Setting the density of NbPd3 (I4/mmm) by means of the biaxial strain in the (100) plane

Calculations with UPET at the PET-OMat-S level were used to find the biaxial strain in the (100) plane for which the density of NbPd3 (I4/mmm) lies within 0.020 g/cm³ of 11.013 g/cm³. I could run the calculations only at the following settings: -2.4, -1.2, 0, +1.2 and +2.4 %.

I began at 0 %, which gave 10.925 g/cm³.

The last result was too low, and because stretching a crystal usually lowers its density, the following run used −1.2 %. It returned 11.020 g/cm³. The result meets the target of 11.013 g/cm³ within the tolerance, which ended the search after two runs.